# Identification of a crystal with a specified minimum direct gap among crystals of four elements

From a set of 8 crystals of four elements, a crystal with a minimum direct gap of 3.91 eV, allowing a deviation of 0.10 eV, is to be found. Each candidate is calculated individually in GPAW 26.7.0 at the HSE06@PBE level. Prior to these calculations, all structures were relaxed with PBEsol. The mean atomic mass of each candidate is already known and is listed in the following table.

| candidate | mean atomic mass (u) |
|---|---|
| SrMoSnO6 (P312) | 44 |
| LiHf2InO6 (Pmm2) | 57 |
| ZrGe2SnO6 (Amm2) | 45 |
| Al2GaSbP2 (Cm) | 51 |
| Ba2LaAg5O6 (C2/m) | 75 |
| BaSrZr2O6 (R3m) | 50 |
| Mg4Pb4SeS7 (Cm) | 77 |
| Zn4Te2SeS (Pm) | 78 |

The choice of candidates is guided by earlier results for crystals of four elements, in which a higher mean atomic mass mostly goes with a smaller minimum direct gap.

As the first candidate, BaSrZr2O6 is calculated, and its minimum direct gap comes out as 5.20 eV.

This result is above the target, so a crystal with a higher mean atomic mass is taken next: LiHf2InO6, whose mean atomic mass is 57 u. It gives 3.84 eV.

With this result inside the tolerance, the crystal is identified as the one sought, after two runs.